The question here is at which share of Ge replaced by Sn the lattice parameter c of SiGe3O8 (P2/m) reaches 9.4114 Å, within 0.0300 Å. I answered it with MACE-MPA-0 calculations in MACE. Runs are possible only at the following settings: 0, 33.3, 66.7 and 100 %.

The first run, at 66.7 %, gives 9.2202 Å.

This value is too low. One run does not show which way to go. So a second run is made at 0 %. It gives 8.8490 Å.

The result got worse after the last step. So I went the other way, to 100 %. There the result is 9.4013 Å.

The target of 9.4114 Å is met within the tolerance. The search took three runs.

The table below lists all runs described above, in the order they were made.

| share replaced (%) | c (Å) |
|---|---|
| 66.7 | 9.2202 |
| 0 | 8.8490 |
| 100 | 9.4013 |